## Screening crystals with the Heusler structure for a target maximum zone-centre phonon frequency without LO shift

Among 12 crystals with the Heusler structure, we search for one with a maximum zone-centre phonon frequency without LO shift of 352 cm⁻¹, within 6 cm⁻¹. Candidates are calculated one at a time with PBE in VASP 6.6.1.

Earlier calculations give the volume per atom of each candidate, listed below.

| candidate | volume per atom (Å³) |
|---|---|
| KTl2Bi | 34.2 |
| ScAg2Au | 18.5 |
| MgAlAg2 | 17.3 |
| Mn2FeSi | 11.0 |
| LiGa2Au | 16.5 |
| TiTaCu2 | 14.9 |
| LaMgAg2 | 24.0 |
| LiGa2Ag | 16.8 |
| CaInAu2 | 22.0 |
| LiIn2Ru | 17.3 |
| Al2NiW | 13.9 |
| ScCd2Ru | 18.8 |

For crystals with the Heusler structure, earlier results show that a larger volume per atom mostly goes with a lower maximum zone-centre phonon frequency without LO shift, and the choice of candidates follows this.

1. The search begins with KTl2Bi, at 112 cm⁻¹.
2. Since the value falls short of the target, Al2NiW follows, with a smaller volume per atom (13.9 Å³) and a result of 299 cm⁻¹.
3. The result is too low. Next is Mn2FeSi, whose volume per atom is smaller (11.0 Å³), giving 355 cm⁻¹.

This is within tolerance of the target, 352 cm⁻¹, so this crystal is the one sought. The search took three runs.